A band gap of 0.8 eV, within 0.1 eV, is the target for a search among 14 crystals of space group R3m. Each candidate is calculated in turn with WC in GPAW 26.7.0. All structures had previously been relaxed using PBEsol. Each candidate is listed below with its known mean atomic mass.

```
candidate  mean atomic mass (u)
ZnHgAsBr                  105.2
HfSi3O8                    32.6
HfSiC2                     57.6
Al2BiSb                    96.2
NaAsTeSe                   76.1
NaBiTeSe                  109.6
Ti2GeSnO8                  34.6
WMoC                       97.3
CoPdSeO                    65.1
Si3Ge                      39.2
ZnHgSeS                    94.3
MgCdSe2                    73.7
Cd3Cu2P10                  51.6
Si3SnO8                    27.6
```

The choice is guided by earlier results for crystals of space group R3m, in which a higher mean atomic mass mostly came with a smaller band gap.

A value of 0.0 eV is calculated for the first candidate, CoPdSeO.

With the result too low, Cd3Cu2P10 is calculated next, as its mean atomic mass of 51.6 u is lower. The value obtained is 0.8 eV.

The result for Cd3Cu2P10, 0.8 eV, meets the target.